**Search over biaxial strain in the (001) plane for a target mean nearest-neighbour distance of BaSrZr2O6 (P4/mmm)**

Goal: the biaxial strain in the (001) plane at which the mean nearest-neighbour distance of BaSrZr2O6 (P4/mmm) reaches 2.178 Å, within 0.003 Å. Calculations use LDA in GPAW 26.7.0. The choice is limited to -4.5, -3, -1.5 and 0 %. Runs at other settings are not possible.

Starting point: -1.5 %. Result: 2.201 Å. The result is too high. From physics, stretching a crystal usually moves its atoms apart. That points to -4.5 % as the next setting. -4.5 % gives 2.155 Å. By a straight line through the last two results, the target lies near -3.0 %. -3 % is the closest setting available. It yields 2.178 Å. -3 % gives 2.178 Å, which meets the target. Three runs were needed.